Screening crystals that contain nitrogen for a target band gap

Using Quantum ESPRESSO 7.5 with PBE, the band gap is calculated for one of 8 crystals that contain nitrogen after another, until one comes within 0.1 eV of 0.4 eV.

The mean atomic mass of each candidate is already known and listed below.

| candidate | mean atomic mass (u) |
|---|---|
| ScAl3N4 (Cm) | 22.74 |
| Al2GaN3 (P-3m1) | 27.62 |
| Ti2NbCN2 (P3m1) | 38.11 |
| Sc4Al2GaN7 (I4mm) | 28.68 |
| TiNbN2 (Imma) | 42.20 |
| ZrHf2Si2N5 (I4/mmm) | 57.44 |
| TaN (wurtzite) | 97.48 |
| Y2GaInN4 (P-42m) | 52.30 |

As a guide, earlier results show that crystals that contain nitrogen with a higher mean atomic mass mostly have a smaller band gap.

First up is ScAl3N4, with a result of 3.6 eV. That is above the target. Next comes TaN, with a higher mean atomic mass of 97.48 u, and it gives 0.0 eV. To bring the value up, a crystal with a lower mean atomic mass is needed. Y2GaInN4, with a mean atomic mass of 52.30 u, gives 0.5 eV. This is the crystal that was being looked for, so the search ends here.